### Searching among sheets that contain bismuth for a chosen effective hole mass

The question here is which of 11 sheets that contain bismuth has an effective hole mass of 1.627 mₑ, to within 0.080 mₑ. I calculated the effective hole mass of the candidates one after another with PBE+D3(BJ), using GPAW 26.7.0. Earlier calculations provide the band gap for each of the candidates. These values are collected in the table below.

```json
[
  {"candidate": "BiSbSe2I2", "form": "2 layers", "band gap (eV)": 1.403},
  {"candidate": "Bi2I3Br3", "form": "2 layers", "band gap (eV)": 2.457},
  {"candidate": "Ta2BiPS4O4", "form": "single layer", "band gap (eV)": 2.333},
  {"candidate": "Bi2Se3", "form": "2 layers", "band gap (eV)": 0.490},
  {"candidate": "Bi2SeS2", "form": "single layer", "band gap (eV)": 1.001},
  {"candidate": "CaBiS2F", "form": "single layer", "band gap (eV)": 0.733},
  {"candidate": "Bi2TeSe2", "form": "3 layers", "band gap (eV)": 0.630},
  {"candidate": "Y2Bi2Te3Se3", "form": "single layer", "band gap (eV)": 1.360},
  {"candidate": "BiTeCl", "form": "2 layers", "band gap (eV)": 1.064},
  {"candidate": "Bi2Sb2Te2Se3S", "form": "2 layers", "band gap (eV)": 0.623},
  {"candidate": "InBiSe3", "form": "3 layers", "band gap (eV)": 0.526}
]
```

Among sheets that contain bismuth, a larger band gap has in earlier calculations mostly gone together with a larger effective hole mass, and I relied on this to choose the next candidate.

The first candidate was Bi2TeSe2, for which I obtained an effective hole mass of 0.529 mₑ.

This is too low, so I turned to a crystal with a larger band gap: BiSbSe2I2, whose band gap is 1.403 eV. It gave 2.486 mₑ.

A linear estimate from the last two results places the target near a band gap of 1.064 eV. The nearest remaining candidate is BiTeCl, with 1.064 eV, which gave 1.609 mₑ.

This agrees with 1.627 mₑ within the tolerance, so no further candidates needed to be examined.